Screening crystals that contain lead for a given formation energy

The question is which of 12 crystals that contain lead has a formation energy within 0.100 eV/atom of −2.123 eV/atom. Calculations with MACE-MPA-0 in MACE are made for one candidate after another. Earlier calculations give the volume per atom of every candidate. These values are collected in the table below.

| candidate | volume per atom (Å³) |
|---|---|
| BaSr2Sn4PbO12 (I4/mmm) | 14.063 |
| BaSrPb2O6 (Fm-3m) | 16.118 |
| CdPbSe2 (P3m1) | 35.033 |
| ZrSnPb2O6 (Amm2) | 14.743 |
| RbPb2IO6 (Fm-3m) | 17.350 |
| SrZrOsPbO6 (I-4) | 13.698 |
| MgAuPb8 (C222) | 30.739 |
| SrZrHfPbO6 (I-4) | 14.307 |
| Mg2Pb2Te3Se (Pmmm) | 30.122 |
| Zn2Pb2Te3Se (Pmmm) | 29.037 |
| Ge3Pb2C5 (C2) | 14.282 |
| Ba4Zr2SnPbO12 (I4/mmm) | 15.479 |

Among crystals that contain lead, a larger volume per atom mostly goes with a higher formation energy, as earlier results show. The search uses this to choose the next candidate. The first calculation is for Zn2Pb2Te3Se. It yields a formation energy of −0.249 eV/atom. Since the result lies above the target, a crystal with a smaller volume per atom is taken next: BaSrPb2O6, at 16.118 Å³, which gives −1.796 eV/atom. The result is above the target. The next candidate, BaSr2Sn4PbO12, has a smaller volume per atom of 14.063 Å³ and gives −2.135 eV/atom. With this result, the target of −2.123 eV/atom is met within the tolerance. The crystal sought has thus been found.